Which of the crystals that contain silicon has the wanted bulk modulus

The question was which of these 16 crystals that contain silicon has a bulk modulus of 75.01 GPa, give or take 5.00 GPa. I ran the candidates one by one with PET-OMat-S in UPET 0.3.1.

These are the volumes per atom from earlier calculations, one per candidate.

\begin{tabular}{lr}
\hline
candidate & volume per atom (Å³) \\
\hline
Co3RuSi8 (Cmmm) & 13.6 \\
ThRu2Si2 (I4/mmm) & 17.4 \\
Si5Sn (C2/m) & 22.6 \\
Al8SiCS2N4 (Amm2) & 14.1 \\
Nb2VSi5Ge (I4mm) & 14.5 \\
TaNbSi4 (F222) & 14.8 \\
ZnSiO3 (R-3) & 9.3 \\
Nb4Zn3Al6Si3 (Pmm2) & 15.5 \\
Si5Sn2Pb (Cmm2) & 26.2 \\
Ta3Ir4MoSi4 (Pm) & 14.8 \\
ZrMoSi3Ge (Amm2) & 15.4 \\
ZrTiSi2Ge2 (P2) & 16.5 \\
RuMo3Si4 (P-6m2) & 14.5 \\
Ni3Pd2RuSi3 (Amm2) & 12.6 \\
VMoSi2Ge2 (Aem2) & 14.2 \\
CoNiSiGe (P4mm) & 12.3 \\
\hline
\end{tabular}

Earlier results for crystals that contain silicon show that those with a larger volume per atom mostly have a lower bulk modulus. I used that to pick the next candidate.

1. Al8SiCS2N4 came first, with a result of 122.56 GPa.
2. Too high. Next was ThRu2Si2, with a larger volume per atom of 17.4 Å³. The result was 161.67 GPa.
3. With ThRu2Si2 the result moved the wrong way. So volume per atom isn't the only factor. I continued from there. To bring the value down, we need a larger volume per atom. Si5Sn2Pb has 26.2 Å³ and gives 56.64 GPa.
4. Too low. Next was Si5Sn, with a smaller volume per atom of 22.6 Å³. The result was 75.23 GPa.

That matches 75.01 GPa within the tolerance. This is the one. It took four runs.